Calculations with HSE06@PBE in GPAW 26.7.0 are used to find the biaxial strain in the (001) plane at which Si2Ge3SnN8 (Imm2) has a minimum direct gap of 3.42 eV, to within 0.03 eV. Before these calculations, the structures were relaxed with a different method, PBEsol. At settings other than -2, -1, 0, +1 and +2 %, no runs could be done.

The search begins at 0 %, and the result there is 3.52 eV. Too high so far, and with only one run the direction is not known. A second run at -1 % gives 3.66 eV. A linear estimate from the last two runs puts the target at about +0.7 %, so the next run is at +1 %, the nearest setting available. It gives 3.35 eV. The target of 3.42 eV lies between the results for 0 % and +1 %, which are neighbours among the available settings. Neither result is within the tolerance, so the search found no matching setting. The nearest is +1 % at 3.35 eV, and linear interpolation puts the target at about +0.6 %.